The task is to find, among 16 crystals that contain tantalum, one with a formation energy of -1.9239 eV/atom, give or take 0.1000 eV/atom. Each candidate is calculated in turn with PBE in VASP 6.6.1.

Previous work has computed the mean nearest-neighbour distance for each candidate. The table collects these values.

```
candidate,mean nearest-neighbour distance (Å)
KLiTa2O6 (R3m),2.024
Ta2WC3 (I4/mmm),2.211
HfTiTaNbO8 (P-1),2.027
TaFeSn2O6 (P4/mmm),2.118
Ta2NbCrP4 (Pmn2_1),2.459
TaNb4C5 (Amm2),2.272
TaNb3C2N2 (R-3m),2.217
TaAl (R-3m),2.890
TaGeSnC (Pmm2),2.255
Ta3Nb3C4 (P3m1),2.198
TaNbAg2O6 (R-3),2.095
TaAl7Rh3W (P312),2.668
Ti3Ta5C4 (P3m1),2.294
TaRu3 (R-3m),2.699
TaNbCN (P-6),2.110
Ta3V8W (R3m),2.644
```

Among crystals that contain tantalum, a larger mean nearest-neighbour distance usually goes with a higher formation energy. The search uses this as a guide.

The first candidate is Ta3Nb3C4. Its formation energy comes out at -0.6237 eV/atom. This is above the target. A candidate with a smaller mean nearest-neighbour distance should help, and KLiTa2O6 has one, at 2.024 Å. Its result is -2.6532 eV/atom. The last two results define a straight line. It reaches the target at a mean nearest-neighbour distance of roughly 2.087 Å. TaNbAg2O6, at 2.095 Å, is the nearest candidate left, and it gives -1.9377 eV/atom. That makes this crystal the answer. It took three runs to find it.